Among 11 crystals of space group P3m1, one with an effective electron mass within 0.03 mₑ of 0.25 mₑ is sought. Calculations with WC in SIESTA are run for one candidate at a time. The table below lists the minimum direct gap of each candidate, taken from earlier calculations.

| candidate | minimum direct gap (eV) |
|---|---|
| CaMg2BiP | 0.60 |
| LaLuO3 | 4.30 |
| MgZnCdSe3 | 1.14 |
| LuScO3 | 3.94 |
| ZrSi5C6 | 0.90 |
| AlCuNF | 1.34 |
| Y2AlInN4 | 1.18 |
| NaLiS2 | 1.07 |
| ZrSiC2 | 0.85 |
| MgHgTe2 | 0.48 |
| MgPb2Se2S | 0.73 |

Guided by earlier results for crystals of space group P3m1, the search assumes that a larger minimum direct gap mostly means a larger effective electron mass.

The search begins with CaMg2BiP, which gives 0.12 mₑ. The result falls short of the target. Moving to a larger minimum direct gap, the next candidate is NaLiS2 (1.07 eV), which gives 0.51 mₑ. A linear estimate from the last two results gives a minimum direct gap of about 0.76 eV. With 0.73 eV, MgPb2Se2S is the closest of the remaining crystals, and it yields 0.24 mₑ. That makes it the crystal sought, and the search stops after three runs.